## The lattice parameter c of HgS (Pnma) as a function of share of S replaced by Se

At which share of S replaced by Se does the lattice parameter c of HgS (Pnma) reach 4.267 Å, within 0.007 Å? I answer this question with calculations using rev-vdW-DF2 in VASP 6.6.1. The available data are limited to the settings 0, 25, 50, 75 and 100 %.

The first run, at 75 %, gives 4.390 Å. The result exceeds the target. To learn which way to proceed, I ran a second calculation at 25 %, with the result 4.319 Å.

The direction was right, the distance too small. Going on to 0 %, I find 4.271 Å. The result falls within the tolerance, and three runs were enough to reach it.